Calculations with PBE in SIESTA serve to determine the strain along [100] under uniaxial stress at which SiO2 (Fddd) reaches a volume per atom of 14.092 Å³, within 0.004 Å³. Calculations can be carried out only at the following settings: -0.5, 0, +0.5 and +1 %.

Starting at 0 %, the result is 14.068 Å³. Because stretching a crystal usually gives it more volume, a value that is too low indicates which side to search next. The choice is +1 %, giving 14.121 Å³. The last two runs, joined by a straight line, put the target near +0.45 %. +0.5 % is the closest available setting and gives 14.095 Å³. After three runs, the search ends at +0.5 %, where the result of 14.095 Å³ meets the target of 14.092 Å³.